The aim is the pressure at which ZrHf2TiS8 (P-42m) has a lattice parameter a of 5.960 Å (tolerance 0.007 Å). Runs were done with LDA in GPAW 26.7.0. There are no runs outside 0, 2.5, 5, 7.5 and 10 GPa, so intermediate settings cannot be checked.

At 0 GPa the result is 6.076 Å.

The value so far is too high. Since pressure usually shortens the lattice parameters, the next setting to try is 5 GPa, which gives 5.999 Å.

A straight-line estimate through the last two runs gives about 7.5 GPa. Running the nearest setting, 7.5 GPa, yields 5.964 Å.

That is close enough to 5.960 Å to be within the tolerance, so no further runs are needed.

For reference, here are the runs in the sequence they were done.

```
pressure (GPa),a (Å)
0,6.076
5,5.999
7.5,5.964
```